Runs with CHGNet 0.3.0+D3(BJ) in the chgnet package are to find the strain along [001] under uniaxial stress at which the uniaxial stress of SnO2 (rutile) is −2.527 GPa, within 0.300 GPa. Settings other than -1.5, -0.75, +0.75 and +1.5 % cannot be run.

Beginning at +0.75 %: 1.579 GPa. Because more stretching needs more tensile stress and the current value is too high, −1.5 % is tried next. It gives −3.279 GPa.

Since the target falls between −1.5 % and +0.75 %, −0.75 % is tried. It gives −1.811 GPa. No match. The target of −2.527 GPa sits between the results for the adjacent settings −1.5 % and −0.75 %, both outside tolerance. −0.75 % is closest with −1.811 GPa. A straight line between the two results meets the target at roughly −1.12 %.